This example shows how to search for the biaxial strain in the (0001) plane that brings the band gap of GeBi3SbS7 (P3m1) to 0.649 eV, within 0.007 eV. Each run is a rev-vdW-DF2 calculation in Quantum ESPRESSO. Each calculation has to use one of the settings listed here: -3, -2, -1 and 0 %.

The first run, at 0 %, gives 0.519 eV. Our first run sat at one end of the range of settings, and the value it gave was too low. The only way forward is towards the other end, so we try -2 % next and obtain 0.609 eV. If we draw a straight line through the last two results, it meets the target at roughly -2.9 %. We therefore run at -3 %, the closest available setting, and get 0.651 eV. This is near enough to 0.649 eV, so we stop after three runs.